We want to find the share of Ga replaced by B at which GaN (zinc blende) has a lattice parameter a of 3.852 Å, to within 0.040 Å, using MACE-MPA-0+D3(BJ) calculations in MACE. Calculations are available only at the following settings: 0, 25, 75 and 100 %.

The first run, at 100 %, gives 3.615 Å.

The opening run was placed at the edge of the range of settings. Its result fell short of the target, which leaves only the settings on one side to explore. Moving to 25 % gives 4.264 Å.

Drawing a straight line through the two most recent results, the target lies at roughly 73 %. At the nearest setting, 75 %, the result is 3.837 Å.

The result lies within the tolerance of the target value, so no further runs are needed.